### Finding the biaxial strain in the (010) plane at which NiCu8Ag6Pt (Pm) reaches a given strain normal to the plane

The target is a strain normal to the plane of -1.709 % for NiCu8Ag6Pt (Pm), within 0.200 %, and the setting to find is the biaxial strain in the (010) plane. The runs used PBEsol in the unnamed code. Runs are possible only at -2.4, -1.2, +1.2 and +2.4 %.

The first run, at -2.4 %, gives 2.847 %.

The value so far is too high. Since a crystal that is stretched in a plane usually gets thinner across it, the next run was +1.2 %, which gave -0.968 %.

From a straight line through the last two points, the target falls at about +1.9 %. At +2.4 %, the nearest setting, the result is -1.772 %.

That is within the tolerance of the target, so the search ends here.